**A search of crystals of space group I2_12_12_1 by band gap**

I used WC in FLEUR MaX-R8.1 to find which of 8 crystals of space group I2_12_12_1 reaches a band gap of 0.985 eV. The tolerance was 0.030 eV, and each run covered one candidate. Before these calculations, the structures were relaxed with r2SCAN. This table lists the known mean atomic mass of every candidate.

| candidate | mean atomic mass (u) |
|---|---|
| LiGaSeS | 47 |
| ZnSiAsP | 50 |
| CdAsP | 73 |
| InCuSeS | 72 |
| MgSiAsP | 40 |
| AlAgTeSe | 85 |
| SiGe | 50 |
| GaAgSeS | 72 |

Earlier results for crystals of space group I2_12_12_1 show that those with a higher mean atomic mass mostly have a smaller band gap. I used that to choose among the candidates.

The search began with MgSiAsP. That gives 1.156 eV.

The value is too high. Next came LiGaSeS, with a higher mean atomic mass of 47 u. That gives 2.488 eV.

The rule of thumb doesn't hold for LiGaSeS. Its result moved away from the target, so mean atomic mass is not the whole story. To bring the result down, the search picks a crystal with a higher mean atomic mass: AlAgTeSe (85 u). It gives 0.973 eV.

That matches the target of 0.985 eV. The search ends with this crystal, after three runs.